## Search for the biaxial strain in the (0001) plane that gives GaAlAs2 (P3m1) a target mean nearest-neighbour distance

The question is at which biaxial strain in the (0001) plane the mean nearest-neighbour distance of GaAlAs2 (P3m1) reaches 2.4468 Å, within 0.0020 Å. Calculations with PBEsol in GPAW 26.7.0 answer it. The set of accessible settings is limited to -2.4, -1.6, -0.8 and 0 %.

At 0 %, the first run gives 2.4597 Å. Status: the value is too high. Known relation: stretching a crystal usually moves its atoms apart. Next setting: −0.8 %. Result: 2.4474 Å. The condition is fulfilled. No further runs are needed.